Which biaxial strain in the (001) plane brings the strain normal to the plane of Zn2CoAg (P4/mmm) to 0.740 %, give or take 0.200 %? Runs with PW91 in SIESTA settle it. The available runs cover -1, -0.5, +0.5 and +1 % and nothing in between.

The first run, at -1 %, gives 1.900 %.

The value so far is too high. Since a crystal that is stretched in a plane usually gets thinner across it, the next setting to try is +0.5 %, which gives -1.224 %.

The last two results, joined by a straight line, suggest about -0.44 %. At -0.5 %, the nearest setting on offer, the value is 0.623 %.

With the target reached within the tolerance, no further runs are needed. In total the search took three runs.